At which strain along [0001] under uniaxial stress does the volume per atom of Si3N4 (P6_3/m) come to 10.617 Å³, within 0.010 Å³? PET-OMat-S calculations in UPET were used to find out. No runs could be made outside the settings 0, +1, +2 and +3 %.

A first calculation at +3 % returned 10.814 Å³. It was known that stretching a crystal usually gives it more volume. As the current value was too high, the search moved to +2 %, which gave 10.749 Å³.

A straight line through the last two runs reached the target at about 0.0 %. The nearest available setting was 0 %, which gave 10.616 Å³. The result met the target of 10.617 Å³ within the tolerance, so no further runs were made.